This search concerns HfC (rock salt) and its density of states near the Fermi level. The target is 0.293 states/eV per atom, with a tolerance of 0.008 states/eV per atom. The setting to vary is the share of C replaced by N, and the runs use PBE in Quantum ESPRESSO 7.5. Calculations are available only at 0, 25, 75 and 100 %.

We begin with a run at 25 %. This gives 0.174 states/eV per atom. This is too low. With one run, the right direction is unknown. The second run uses 100 %. Its result is 0.292 states/eV per atom. This is within the tolerance of the target. The search stops here.